### TiSi2GeO8 (P3m1): finding the pressure for a given lattice parameter a

The task is to find the pressure at which TiSi2GeO8 (P3m1) has a lattice parameter a of 5.15 Å, within 0.01 Å. The runs use r2SCAN in VASP 6.6.1. Only the following settings are available: 0, 5, 10, 15 and 20 GPa.

Start at 0 GPa. Result: 5.42 Å. Because pressure usually shortens the lattice parameters and the current value is too high, the next setting to try is 10 GPa. This yields 5.27 Å.

By a linear estimate the target lies near 18.0 GPa. The nearest setting available is 20 GPa. Result: 5.15 Å. That meets the tolerance, and the search stops after three runs.

Below is every run from the text above, in the order of calculation.

| pressure (GPa) | a (Å) |
|---|---|
| 0 | 5.42 |
| 10 | 5.27 |
| 20 | 5.15 |